Selecting from crystals of two elements by density

The task is to find a crystal with a density of 5.3 g/cm³, within 0.2 g/cm³, among 11 crystals of two elements. The density of each candidate is computed separately with PBE in the unnamed code. The candidates and their known mean atomic masses:

```
candidate	structure	mean atomic mass (u)
WTe	Fd-3m	156
MgB12	F-43m	12
Nb2Te	P4/mmm	104
CoC	rock salt	35
SiC5	I4/mmm	15
LaSe	rock salt	109
Fe4Si	F-43m	50
CuH2	P6/mmm	22
MnO	P6_3/mmc	35
Cs2Y	P6/mmm	118
PtS2	P4_2/nnm	86
```

In earlier results for crystals of two elements, crystals with a higher mean atomic mass mostly have a higher density. This rule, which applies to crystals of two elements, directs the search.

We begin with PtS2 and obtain 6.1 g/cm³.

The result exceeds the target. We therefore choose Fe4Si, whose mean atomic mass is lower (50 u), and obtain 5.9 g/cm³.

The value exceeds the target, so the choice moves to a lower mean atomic mass. MnO (35 u) gives 5.3 g/cm³.

The result meets the target of 5.3 g/cm³, so this is the crystal that was looked for.